Selecting from crystals that contain cadmium by effective electron mass

Using VASP with r2SCAN, we calculate the effective electron mass of 12 crystals that contain cadmium, one at a time, until one reaches 0.077 mₑ within 0.009 mₑ. We start from the band gap of the candidates, as found in earlier calculations.

```
candidate       structure  band gap (eV)
ZnCdGe4O10           Amm2          2.036
ZnCdSiGeO6             R3          3.141
ZnGaIn3CdO8           R3m          1.771
MgCdHg2SeS3            Pm          0.648
CaY4CdSe8           F-43m          1.751
Zn2Cd3HgTe6            Cm          0.820
Cd5PbSe4S2             Cm          1.109
MgCdWGeO6              R3          1.874
Zn3Cd6HgTe8Se2         C2          0.928
CdS                  P3m1          1.546
Cd5PbS6                Cm          1.411
LiInCd2Se4          I-42m          1.643
```

We are guided by a trend from earlier results for crystals that contain cadmium: a larger band gap mostly comes with a larger effective electron mass.

LiInCd2Se4 comes first, and its effective electron mass is 0.166 mₑ. To bring the value down, the search moves to a smaller band gap and takes Cd5PbS6 (1.411 eV), which gives 0.313 mₑ. The result for Cd5PbS6 moved away from the target, against the rule of thumb, so the band gap is not all that counts. We continue the search. To bring the value down, the search moves to a smaller band gap and takes Zn2Cd3HgTe6 (0.820 eV), which gives 0.080 mₑ. That matches the target of 0.077 mₑ, so this is the crystal sought.